The question is at which thickness of a film with (001) faces the mean nearest-neighbour distance of W2Mo (I4/mmm) reaches 2.6752 Å, within 0.0020 Å. Calculations with PBEsol in GPAW 26.7.0 are used to answer it. It should be recorded that runs were possible at 4.7, 9.4, 14.2 and 18.9 Å and at no other settings.

At 18.9 Å, the result was 2.6844 Å. Because the first run was made at the extreme setting and its result was too high, the search can proceed in one direction only. The run at 9.4 Å followed and gave 2.6461 Å.

The runs at 9.4 Å and 18.9 Å fall on either side of the target. The next calculation, at 14.2 Å, gave 2.6747 Å. This result falls within the accepted tolerance around the target of 2.6752 Å. No further setting was tested.